Which biaxial strain in the (110) plane brings the isotopically pure lattice thermal conductivity at 300 K of BN (zinc blende) to 1464 W/(m K), give or take 30 W/(m K)? The calculations below, done with PBEsol in Quantum ESPRESSO 7.5, settle it. Keep in mind that calculations could only be done for 0, +1, +2 and +3 %.

A first run at 0 % yields 1834 W/(m K). With the first run at the end of the range already too high, the search could only move one way. Running +1 % gave 1670 W/(m K). Drawing a straight line through the last two points puts the target near +2.3 %. At +2 %, the closest setting available, the result is 1464 W/(m K). With that, the target is met within tolerance and no further runs are needed.